Among 13 crystals of space group Pmmn, I wanted to find one with a Debye temperature of 389 K, allowing 9 K. Rather than calculating all of them, I computed the Debye temperature with PET-OMat-S in UPET for one candidate after another. The table below gives the volume per atom for each candidate, as obtained in earlier calculations.

```
candidate  volume per atom (Å³)
Cu3Ag                    13.339
VNi4Mo                   11.838
NiIr                     12.792
WSiGe                    14.547
HfVNi4                   12.858
TaVNi4                   12.396
Cu3Pb                    16.131
ScZrN2                   11.812
VNi3                     11.155
NiPdSi2                  13.070
NiPd                     13.200
NbVNi4                   12.294
Ni3Pd                    12.025
```

Earlier results for crystals of space group Pmmn show that those with a larger volume per atom mostly have a lower Debye temperature. I use this to guide the choice of the next candidate. The search starts with VNi3. Its Debye temperature is 484 K. Since the value exceeds the target, the next candidate should have a larger volume per atom. I chose NbVNi4 (12.294 Å³) and obtained 426 K. The straight line through the previous two points meets the target at a volume per atom near 13.021 Å³. I chose NiPdSi2, at 13.070 Å³, as the nearest remaining candidate and found 387 K. I stop here, since this crystal meets the target of 389 K.